# LaPd2 (P6/mmm) and biaxial strain in the (0001) plane: a step-by-step search for a wanted mean nearest-neighbour distance

In this example we want to find the biaxial strain in the (0001) plane at which the mean nearest-neighbour distance of LaPd2 (P6/mmm) comes to 2.7522 Å, within 0.0040 Å. We answer this with calculations using PBEsol in VASP. Only -2, -1, 0, +1 and +2 % are available as settings for the runs, and any answer must be chosen from among them.

A first run at 0 % gives us 2.7901 Å. Because the current value is too high, we need to push it the other way. Here a basic physical fact helps: stretching a crystal usually moves its atoms apart. Following it, we choose -2 % and obtain 2.7528 Å. The result lies within the tolerance, which means the search is finished. Reaching 2.7522 Å took two runs.